I look for a density of 3.79 g/cm³, within 0.30 g/cm³, among 11 crystals of two elements. The calculations are done with revPBE in SIESTA, one crystal at a time.

The table below lists the mean atomic mass of each candidate, which is already known.

```
candidate	structure	mean atomic mass (u)
TiO2	C222_1	27
MoGe	WC type	84
NbN	rock salt	53
Zr3Cu	Cu3Au type	84
PtSi	Pnma	112
SiSn	Imm2	73
CaSi2	R-3m	32
MoN	P6_3/mmc	55
TiH2	I4/mmm	17
Nb3Sn	Pm-3n	99
ZnS	P3m1	49
```

Earlier results for crystals of two elements show that those with a higher mean atomic mass mostly have a higher density. I use this to guide my choice.

Starting with MoGe, I get 8.52 g/cm³.

Too high, then. I move to CaSi2, whose mean atomic mass is lower at 32 u, and get 2.32 g/cm³.

A straight line through the last two results puts the target at a mean atomic mass of about 44 u. Of the crystals left, ZnS comes nearest, at 49 u, and it gives 3.81 g/cm³.

That meets the target 3.79 g/cm³ within the tolerance, so the search ends with this crystal.